**Search over share of Te replaced by O for a set lattice parameter a in ZnTe (zinc blende)**

Target: a lattice parameter a of 5.7101 Å for ZnTe (zinc blende), within 0.0800 Å. The setting varied is share of Te replaced by O, and each run uses PBEsol in GPAW. Calculations are restricted to 0, 25, 75 and 100 %, with no values in between.

First run: 4.5512 Å at 100 %.

Too low at the first, end-of-range setting. That leaves settings on one side only. The next, 25 %, gives 5.6810 Å.

That is close enough to 5.7101 Å, and the search finishes here.